For S (P3_221), the biaxial strain in the (0001) plane is varied until the minimum direct gap reaches 1.96 eV within 0.01 eV. All runs use rev-vdW-DF2 in VASP. Only the settings -0.75, 0, +0.75 and +1.5 % are supported for runs.

The first run, at +1.5 %, gives 2.01 eV. With the first run at an end of the range and its value too high, only one direction is left to explore. The workflow continues with +0.75 %: 1.96 eV. This value is close enough to the target, and the search stops here.